### Search for a target transverse speed of sound in a set of crystals that contain potassium

Which of 10 crystals that contain potassium has a transverse speed of sound of 4.2 km/s, within 0.1 km/s? The transverse speed of sound is calculated for one candidate at a time with PET-OMAD-S in UPET.

The table below lists the volume per atom of each candidate, taken from previous calculations.

| candidate | volume per atom (Å³) |
|---|---|
| K4BrF3 (Pm-3m) | 24.5 |
| K3P (P6_3/mmc) | 34.1 |
| KLiS (P4/nmm) | 21.0 |
| KInSe2 (I4/mcm) | 27.6 |
| K3W4O12 (Im-3m) | 12.4 |
| CsK2La3S6 (C2/m) | 29.4 |
| K8SeS3 (Pm-3m) | 33.8 |
| K2SeBr6 (Fm-3m) | 30.8 |
| CsKS2 (P-62m) | 34.2 |
| K5Na3S4 (P-43m) | 29.4 |

Among crystals that contain potassium, a larger volume per atom has in earlier results mostly gone together with a lower transverse speed of sound. The search makes use of this tendency.

The first candidate is K8SeS3, with a transverse speed of sound of 2.2 km/s. Since the value falls short of the target, the next candidate has a smaller volume per atom. This is KLiS (21.0 Å³), which yields 3.0 km/s. The value lies below the target. Moving to a smaller volume per atom, the next choice is K3W4O12 (volume per atom: 12.4 Å³), with the result 4.2 km/s. This crystal therefore meets the requirement, and the search concludes after three runs.